Search over share of Ni replaced by Co for a target volume per atom in In4Ni6AgPd (Pmm2)

The target is a volume per atom of 16.656 Å³ for In4Ni6AgPd (Pmm2), within 0.006 Å³. To find the share of Ni replaced by Co that gives it, runs with SevenNet-0 in SevenNet 0.13.0 were made. Calculations can only be run at 0, 16.7, 50, 83.3 and 100 %.

The first run, at 100 %, gives 16.978 Å³.

Because the opening run already used the outermost setting and came out too high, the search could move in one direction only. The next run used 83.3 %, with the result 16.894 Å³.

Drawing a straight line through the last two results puts the target near 36 %, so the next run is at 50 %. It gives 16.839 Å³.

The last step went the right way but not far enough, so the next run is at 0 %, further on. It gives 16.660 Å³.

Since the result falls within the tolerance of the target, the search ends.